I want the density of NiPd2PtGe4 (Pm) to come to 10.076 g/cm³, within 0.020 g/cm³, and I search for the biaxial strain in the (001) plane that achieves this with PBE calculations in VASP. Keep in mind that the calculations cover just -4.5, -3, -1.5 and 0 %. Values in between were not computed.

My first run, at 0 %, gives 9.839 g/cm³. The value so far is too low. Since stretching a crystal usually lowers its density, I know which side to search on, and I try -1.5 % next. It gives 9.964 g/cm³.

I fit a straight line to the last two runs and read off about -2.8 %. The run at -3 %, the nearest available setting, gives 10.084 g/cm³. That is close enough to 10.076 g/cm³, and the search ends.

The following table gathers the runs described above, listed in the order I ran them.

```
strain (%),density (g/cm³)
0,9.839
-1.5,9.964
-3,10.084
```